**Setting the thickness of a film with (001) faces to obtain a target density of states near the Fermi level for MoSi2 (I4/mmm)**

Our question concerns MoSi2 (I4/mmm): what thickness of a film with (001) faces brings its density of states near the Fermi level to 0.24 states/eV per atom, give or take 0.03 states/eV per atom? To find out, we run PBEsol calculations in GPAW. Only 3.9, 7.8, 11.7 and 15.7 Å are available as settings for the runs, and any answer must be chosen from among them.

As a starting point we take 11.7 Å, and the result is 0.34 states/eV per atom.

That is above the target, but one point is not enough to know in which direction to move. A second run at 7.8 Å gives 0.48 states/eV per atom.

That moved us away from the target, so the next run is on the other side, at 15.7 Å. It gives 0.26 states/eV per atom.

This result is within the tolerance, which completes the search.